Among 13 crystals that contain tin, one is sought whose maximum zone-centre phonon frequency without LO shift equals 633.2 cm⁻¹, to within 20.0 cm⁻¹. Candidates are calculated one after another with PBE, using SIESTA 5.4.2.

Previous calculations have established the bulk modulus of each candidate, and these values are summarized in the table.

| candidate | bulk modulus (GPa) |
|---|---|
| Mg4GeSn (P4/mmm) | 45.76 |
| Na2Sn2O3 (R-3m) | 33.73 |
| Sr2HfSnO6 (C2/m) | 147.47 |
| LiMgSn (half-Heusler) | 30.79 |
| CdAg2Sn (P3m1) | 64.47 |
| HfSi2SnO8 (I-4m2) | 194.82 |
| LiMgAuSn (F-43m) | 67.17 |
| SnPbBi2O6 (R-3) | 66.71 |
| Ba2ZrSnO6 (P4/mmm) | 139.68 |
| Sc3SnC (Pm-3m) | 101.11 |
| InAg6Sn (P4/mmm) | 81.11 |
| LiMgPtSn (F-43m) | 88.64 |
| K4SnTe4 (P-43m) | 13.07 |

Earlier results for crystals that contain tin show that those with a higher bulk modulus mostly have a higher maximum zone-centre phonon frequency without LO shift, and this tendency guides the choice of candidates.

Starting with LiMgAuSn, the calculated maximum zone-centre phonon frequency without LO shift amounts to 334.6 cm⁻¹.

The value lies below the target. The next candidate is therefore Ba2ZrSnO6, with a higher bulk modulus of 139.68 GPa, and its calculation yields 686.0 cm⁻¹.

As the result is too high, Sc3SnC is chosen next, its bulk modulus of 101.11 GPa being lower. It produces 492.6 cm⁻¹.

The search ended without a match. The results obtained and the rule that guided the search indicate that the sought crystal would have a bulk modulus between 101.11 GPa and 139.68 GPa, yet none of the remaining candidates falls within that range. The closest result was that of Ba2ZrSnO6, at 686.0 cm⁻¹.